Problem: at which pressure does the density of ZrO2 (P4_2/nmc) reach 6.27 g/cm³, to within 0.01 g/cm³? This is answered by calculations with PBEsol in GPAW. The available settings are 0, 2.5, 5 and 7.5 GPa. Runs cannot be performed anywhere else.

Run 1 at 0 GPa: 6.19 g/cm³.
The current result is too low. Given that pressure raises the density, 2.5 GPa is the sensible next choice, and it yields 6.27 g/cm³.
That lies within the tolerance, and the search is complete after two runs.